Our goal was a mean nearest-neighbour distance of 2.3192 Å, within 0.0006 Å, for NaF (rock salt). The question was which strain along [111] under uniaxial stress gave this, and we found out by calculation with PBEsol in Quantum ESPRESSO. We could only run calculations at -1, 0, +1 and +2 %, so we limited the search to these settings.

As a starting point we chose 0 %. The result was 2.3228 Å. We were too high at this stage. Since stretching a crystal usually moves its atoms apart, we moved to -1 %, on the side that should correct this. That run gave 2.3194 Å. The value lay within the tolerance, and the search was complete after two runs.